Suppose a minimum optical phonon frequency of 121 cm⁻¹ is required, within 3 cm⁻¹. Which of 10 crystals with the Heusler structure provides it? We calculate candidates one at a time, using UPET 0.3.1 with PET-OMat-S. Earlier calculations give the following values of mean nearest-neighbour distance for the candidates.

```
candidate  mean nearest-neighbour distance (Å)
Zr2HfGa                                 2.9891
CdCu2Pb                                 2.8940
Ta2InMo                                 2.8711
Al2CoAu                                 2.6335
MnNi2Sn                                 2.6166
TaAgIr2                                 2.7503
V2RuRe                                  2.6184
TiAlNi2                                 2.5489
MgZn2Cu                                 2.6806
TaRu2W                                  2.7244
```

Here we rely on earlier results for crystals with the Heusler structure, in which a larger mean nearest-neighbour distance mostly goes together with a lower minimum optical phonon frequency.

Starting with CdCu2Pb, the calculation gives a minimum optical phonon frequency of 62 cm⁻¹. As the value falls short of the target, the next candidate should have a smaller mean nearest-neighbour distance. This is MgZn2Cu, at 2.6806 Å, which gives 120 cm⁻¹. This is the crystal we were looking for, so the search ends.